The task: find the biaxial strain in the (001) plane at which HfSiO4 (I4_1/amd) has a minimum direct gap of 6.01 eV, within 0.02 eV. We calculate with MGGAC in VASP. The calculations start from crystal structures that r2SCAN has already relaxed. The answer has to come from a fixed set of settings, because runs are possible only at 0, +1, +2 and +3 %.

At 0 %, our first run yields 6.48 eV. Our first choice is the setting at one end of the range, and the result is too high. Only one side is left to search. We continue with +2 %, which gives 6.15 eV. If we draw a straight line through the last two results, it hits the target near +2.8 %. At +3 %, the nearest setting, we obtain 6.00 eV. This is within the tolerance, so the search stops here.

The following table gathers each of these runs in the sequence we performed them.

```
strain (%)  minimum direct gap (eV)
0                              6.48
2                              6.15
3                              6.00
```